### Which of the crystals of space group Pmn2_1 has the wanted maximum zone-centre phonon frequency without LO shift

Candidates: 14 crystals of space group Pmn2_1. Wanted: a maximum zone-centre phonon frequency without LO shift of 276.8 cm⁻¹, tolerance 30.0 cm⁻¹. The maximum zone-centre phonon frequency without LO shift is computed candidate by candidate with PBEsol in the unnamed plane-wave code.

The mean nearest-neighbour distance of each candidate is known from earlier calculations. The table below lists them.

| candidate | mean nearest-neighbour distance (Å) |
|---|---|
| Li3PO4 | 1.69 |
| In2SbCl | 2.70 |
| GaAlAs2 | 2.45 |
| MnFeB2 | 1.96 |
| CdZnS2 | 2.37 |
| HfNiSi2 | 2.44 |
| ScInN2 | 2.10 |
| B2PN | 1.67 |
| Al2SbAs | 2.51 |
| CsRbPb2Cl6 | 2.93 |
| OsTeSe | 2.51 |
| PbSO4 | 1.65 |
| FeSbI | 2.52 |
| Li2CdSnS4 | 2.41 |

The search relies on earlier results for crystals of space group Pmn2_1. In these, the maximum zone-centre phonon frequency without LO shift is mostly lower where the mean nearest-neighbour distance is larger. Li2CdSnS4 is calculated first. It gives 397.2 cm⁻¹. The result is above the target. Al2SbAs has a larger mean nearest-neighbour distance (2.51 Å) and is tried next. It gives 359.1 cm⁻¹. Linear estimate: mean nearest-neighbour distance about 2.73 Å. Closest left: In2SbCl, at 2.70 Å. Value: 216.3 cm⁻¹. Linear estimate from the last two results: mean nearest-neighbour distance of about 2.62 Å. Nearest remaining candidate: FeSbI, 2.52 Å. Result: 263.6 cm⁻¹. This crystal fits. The search is complete after four runs.